This section searches for the biaxial strain in the (0001) plane that brings the minimum direct gap of Sc3GaO6 (R3) to 6.320 eV, to within 0.020 eV, using HSE06 calculations in VASP. Structural relaxation had been done earlier, with r2SCAN. The choice is limited to -2, -1, 0, +1 and +2 %, since these are the only settings at which runs can be made.

The search starts at -2 %, with a result of 6.378 eV. The first run used a setting at one end of the available range, and its result was too high. Only settings on one side of it remain, so the next run uses 0 %, which gives 6.274 eV. A linear estimate from the last two results places the target near -0.9 %, so the next run is at -1 %, the closest setting. It gives 6.334 eV. This meets the target of 6.320 eV within the tolerance, and no further runs are needed.